We have 10 bismuth-doped crystals and want the one whose change in volume per atom is 0.41 %, give or take 0.10 %. Using r2SCAN in VASP 6.6.1, we compute the change in volume per atom candidate by candidate.

Here is the distance to the site's neighbours for each candidate, taken from earlier calculations.

```
candidate	crystal structure	defect	mean distance to neighbours (Å)
SnPb4Te5	R-3m	Bi-doped, cell of 30 atoms	3.2070
TaNb2CN2	P3m1	Bi-doped, cell of 24 atoms	2.4481
ZnAlGaS4	I-4	Bi-doped, cell of 35 atoms	2.7562
SiGe	wurtzite	Bi-doped, cell of 36 atoms	2.6497
Si7Ge	R3	Bi-doped, cell of 32 atoms	2.6870
HfTi3C3N	R3m	Bi-doped, cell of 32 atoms	2.3834
PtSn	NiAs type	Bi-doped, cell of 32 atoms	2.8278
SrGaSnH	P3m1	Bi-doped, cell of 36 atoms	2.7865
Nb2AsC	P6_3/mmc	Bi-doped, cell of 32 atoms	2.8134
Cd3TeSe2	P-3m1	Bi-doped, cell of 24 atoms	3.0738
```

For bismuth-doped crystals, earlier results suggest a simple rule: a larger distance to the site's neighbours mostly means a smaller change in volume per atom. We follow it here. Starting with Bi-doped PtSn, we get 0.84 %. Above the target, so we choose Bi-doped Cd3TeSe2, whose distance to the site's neighbours of 3.0738 Å is larger, and obtain 0.41 %. The result for Bi-doped Cd3TeSe2 is 0.41 %, which meets the target of 0.41 %, and we stop after two runs.